At which biaxial strain in the (001) plane does Ga3In2Sb5 (I-4m2) attain a mean nearest-neighbour distance of 2.7512 Å (tolerance 0.0010 Å)? This is addressed with vdW-DF-cx calculations performed in SIESTA 5.4.2. Calculations are available only at the following settings: 0, +0.8, +1.6 and +2.4 %.

An initial run at +0.8 % gives 2.7432 Å. It is known that stretching a crystal usually moves its atoms apart. As the value so far is too low, the search moves to +2.4 %, which gives 2.7589 Å.

The linear estimate is +1.62 %. The nearest setting, +1.6 %, is calculated next and gives 2.7511 Å. This meets the target of 2.7512 Å within tolerance, and the search stops.